We want to find the biaxial strain in its plane at which WSeS (single layer) has a maximum zone-centre phonon frequency without LO shift of 433.80 cm⁻¹, with a tolerance of 1.00 cm⁻¹. To do this, we run GFN1-xTB calculations in tblite 0.8.0 at several settings. Keep in mind that the search is limited to the settings -2.4, -1.2, 0, +1.2 and +2.4 %, because runs can only be carried out at these.

At 0 %, the starting point, the calculation yields 422.35 cm⁻¹. The value is below the target. With only one point we cannot yet say in which direction to move, so we try +1.2 % next and get 416.08 cm⁻¹. A linear estimate from the last two runs puts the target at roughly -2.2 %. The nearest setting available is -2.4 %, and the run there yields 434.29 cm⁻¹. This meets the target within the tolerance, and the search stops here. All together, three runs were made.